### Finding the share of Ga replaced by Al that gives Ga3InO6 (R3) a chosen mean nearest-neighbour distance

We asked at which share of Ga replaced by Al the mean nearest-neighbour distance of Ga3InO6 (R3) reaches 1.947 Å, to within 0.005 Å, and answered this with MACE-MPA-0+D3(BJ) calculations in MACE. Only the settings 0, 33.3, 66.7 and 100 % are accessible in these calculations.

The first run, at 0 %, gives 1.962 Å.

Because the first run was made at an extreme setting and its value came out too high, the search can move in one direction only. With 66.7 %, the result is 1.911 Å.

Fitting a straight line to the last two points gives an estimate of about 20 %. The next run is at the nearest available setting, 33.3 %, and gives 1.938 Å.

None of the settings reaches the target of 1.947 Å within the tolerance. It lies between the results for the neighbours 0 % and 33.3 %. Of these, 33.3 % is closer, giving 1.938 Å, and a straight line between the two results reaches the target at about 21 %.

For reference, every run discussed so far is collected in the following table in the order it was made.

```
share replaced (%)  mean nearest-neighbour distance (Å)
0                                                 1.962
66.7                                              1.911
33.3                                              1.938
```